**Adjusting the density of CsCl (CsCl type) by biaxial strain in the (111) plane**

Using PBEsol in VASP, we look for the biaxial strain in the (111) plane at which CsCl (CsCl type) reaches a density of 4.11 g/cm³, allowing a deviation of 0.01 g/cm³. It is worth keeping in mind that the runs are limited to a fixed set of settings, namely -1.5, -0.75, 0, +0.75 and +1.5 %.

We start at -1.5 % and obtain 4.21 g/cm³. As stretching a crystal usually lowers its density, and the present value is too high, the search moves towards -0.75 %. With this setting we obtain 4.18 g/cm³. A straight line through the last two runs reaches the target at about +1.00 %. The nearest setting available is +0.75 %, which gives 4.11 g/cm³. This result is close enough to the target of 4.11 g/cm³, and the search stops after three runs.